### Target band gap for AlGaIn2As4 (P-42m): scan of strain along [001] under uniaxial stress

At which strain along [001] under uniaxial stress does the band gap of AlGaIn2As4 (P-42m) reach 0.24 eV within 0.01 eV? Determined by calculations with PBEsol in VASP 6.6.1. Calculations can be run at -0.8, 0, +0.8 and +1.6 % and at no other settings.

At -0.8 % the value is 0.27 eV. +0.8 % is tried next, as the first run, made at the outermost setting, came out too high and left settings on one side only. Result: 0.20 eV. A straight line through the last two runs reaches the target at about -0.11 %. The nearest available setting, 0 %, gives 0.24 eV. That matches 0.24 eV within tolerance, and the search stops here, after three runs.